This entry seeks a crystal with a formation energy of −2.8949 eV/atom, within 0.1000 eV/atom, among 13 crystals that contain titanium. Each candidate is calculated in turn with PBE, using CP2K.

The volume per atom of each candidate is known from earlier calculations and is listed below.

```
candidate   structure  volume per atom (Å³)
TiO2           P2_1/c                  10.0
Ti2TaNbRu4     P4/mmm                  15.4
Hf4TiO10         C2/m                  10.5
Ti2Si2SN4O         Cm                  13.4
TiAl3O6            R3                   9.3
Ti2MnMo          P2/m                  14.7
ZrTiSi2Ge2       F222                  16.5
Sr2TiSnO6        Pmm2                  13.4
ZrTiGe2O8        C222                  12.2
Ti3VSi4          Pmmm                  14.3
TiGe2SnO6      P4/mmm                  12.6
TiW2SnS8         C2/m                  21.4
TiRuSi2        P4/mmm                  13.7
```

Within crystals that contain titanium, earlier work shows that a higher formation energy is mostly found together with a larger volume per atom, and candidates are chosen accordingly.

The first calculation, for Ti3VSi4, yields −0.4509 eV/atom.

The value lies above the target, so TiAl3O6, whose volume per atom of 9.3 Å³ is smaller, is calculated next, giving −2.8695 eV/atom.

As the value meets the target of −2.8949 eV/atom within the tolerance, the search ends with this crystal.